# Reaching a target band gap for Sb4Te2SeS3 (single layer) by adjusting the strain along a shortest lattice vector under uniaxial stress

Here is our question. At which strain along a shortest lattice vector under uniaxial stress does the band gap of Sb4Te2SeS3 (single layer) reach 0.616 eV, within 0.006 eV? We answer it with PBEsol calculations in the unnamed plane-wave code. Only the following settings can be chosen for a run: 0, +1, +2 and +4 %.

Our starting point is +4 %. There the calculation gives 0.489 eV. A result that is too low at the outermost setting leaves only one direction open. The subsequent run therefore used +2 %, for which the value was 0.567 eV. A linear estimate from the last two runs points to about +0.7 %. We cannot use that exact value. The closest setting is +1 %, and it gives 0.591 eV. The last two runs define a straight line. That line hits the target near 0.0 %. We run at 0 %, the nearest setting, and obtain 0.615 eV. This result is within the tolerance. No more runs are needed.